This search goes through 12 crystals of space group P2_1/m to find a formation energy of -0.5754 eV/atom, within 0.0300 eV/atom. One candidate is calculated at a time, using r2SCAN+D3(BJ) in VASP.

The candidates and their known mean atomic masses are as follows.

| candidate | mean atomic mass (u) |
|---|---|
| ZnSCl | 44.30 |
| Pt2Se3S | 109.86 |
| HfS2 | 80.87 |
| BiSbTe3 | 142.71 |
| Ti2Te3Se | 92.92 |
| ZnSeCl | 59.93 |
| TiTe3 | 107.67 |
| BiSbTe2Se | 132.98 |
| Sb4Se3S3 | 82.01 |
| ReMoTe4 | 132.09 |
| ReMoS4 | 68.40 |
| ReMoSe4 | 99.67 |

Earlier results for crystals of space group P2_1/m show that those with a higher mean atomic mass mostly have a higher formation energy. This guides the choice of the next candidate.

For a start, BiSbTe3 is taken. Its formation energy is -0.2005 eV/atom. The value lies above the target, so the next candidate needs a lower mean atomic mass. Pt2Se3S, with 109.86 u, gives -0.4563 eV/atom. A straight line through the last two results reaches the target at a mean atomic mass near 94.57 u. Next is Ti2Te3Se, closest at 92.92 u, which gives -0.9384 eV/atom. By a linear estimate from the last two results, the target lies near a mean atomic mass of 105.68 u. The closest candidate left is TiTe3 (107.67 u). It gives -0.5805 eV/atom. This crystal meets the target, which ends the search after four runs.